### Adjusting the biaxial strain in the (11-20) plane to reach a wanted mean nearest-neighbour distance in ScGaO3 (P6_3/mmc)

We want the biaxial strain in the (11-20) plane at which ScGaO3 (P6_3/mmc) has a mean nearest-neighbour distance of 2.010 Å. A deviation of up to 0.002 Å is acceptable. The calculations use PET-OMat-S in UPET. The calculations are limited to the settings -2.4, -1.2, 0, +1.2 and +2.4 %.

The first run is at 0 %. It gives 1.993 Å.

The value so far is too low. We know that stretching a crystal usually moves its atoms apart. This tells us which side to search. The next setting is +2.4 %, and it gives 2.010 Å. This lies within the tolerance, so we are done.